Searching crystals of three elements for a target volume per atom

We look among 15 crystals of three elements for one with a volume per atom of 21.019 Å³, to within 1.000 Å³. Each candidate is calculated separately with AM05 in SIESTA 5.4.2. For each candidate the mean atomic mass is known in advance. The values are as follows.

```
candidate,mean atomic mass (u)
K4PbO4 (P-1),47.5
K2PtH6 (Fm-3m),31.0
Pb2SeS (P-4m2),131.4
PbTiO3 (R3m),60.6
Pb2TeSe (R3m),155.2
BaCu2S2 (I4/mmm),65.7
CaGa2Te4 (Cccm),98.6
Si3GeO8 (R3m),23.7
Ca3ZnO4 (Cmmm),31.2
W2MoSe9 (P-3m1),97.9
Mg3ZnS4 (P4/mmm),33.3
MgZn3O4 (Amm2),35.6
LiCu3Sn2 (P-3m1),72.5
Al4AsP3 (Amm2),34.5
WMoN (R3m),97.9
```

Among crystals of three elements, a higher mean atomic mass has mostly gone with a larger volume per atom in earlier results, and this guides which candidate to try next.

Starting with Mg3ZnS4, we obtain 17.294 Å³. The result falls short, so we pick K4PbO4, with a higher mean atomic mass of 47.5 u. Its result is 21.059 Å³. This is close enough to the target, and the search among the candidates ends here after two runs.